# Finding the biaxial strain in the (001) plane that gives YTaO4 (I-4m2) a chosen band gap

The aim here is to find the biaxial strain in the (001) plane that gives YTaO4 (I-4m2) a band gap of 4.21 eV, within 0.01 eV. All runs use HSE06@PBE, in GPAW. Before these calculations, the structures were relaxed with r2SCAN. The available runs are limited to 0, +0.8, +1.6 and +2.4 %.

A first run is made at 0 %. The result is 4.39 eV. Too high a result at the end of the range leaves only one direction open. The first run gave such a result. The next run therefore uses +1.6 %. It yields 4.27 eV.

A straight line through the last two points crosses the target at about +2.40 %. The run at +2.4 %, the nearest setting, gives 4.21 eV. This lies close enough to the target of 4.21 eV. The search stops after three runs.

For reference, the runs are listed below in the order in which they were made.

```
strain (%)  band gap (eV)
0                    4.39
1.6                  4.27
2.4                  4.21
```